Out of 8 crystals that contain silver, the aim was to find one with a band gap of 0.823 eV, allowing 0.030 eV. Candidates were calculated one after another with optB88-vdW in VASP 6.6.1. All crystal structures had been relaxed beforehand with PBEsol.

We already had the mean atomic mass for all candidates, as shown in the table.

| candidate | structure | mean atomic mass (u) |
|---|---|---|
| CdAg5Sn2 | Pmm2 | 111.1 |
| Zn2InAgSe4 | I-42m | 83.7 |
| AlGaAg2S4 | Aem2 | 55.1 |
| AgInTe2 | C2/m | 119.5 |
| In3Ag3TeSe5 | Cm | 99.2 |
| GaAgO2 | P6_3/mmc | 52.4 |
| GaAg2BSe4 | I-4 | 76.5 |
| Mg2AgAu | P4/mmm | 88.4 |

For crystals that contain silver, earlier results indicated that a higher mean atomic mass mostly went with a smaller band gap. We used this to choose among the candidates.

We began with In3Ag3TeSe5 and obtained 0.000 eV.

The last value fell short of the target, so GaAgO2, with its lower mean atomic mass of 52.4 u, was calculated next, giving 0.805 eV.

At 0.805 eV, the result for GaAgO2 met the target, and two runs had been needed in all.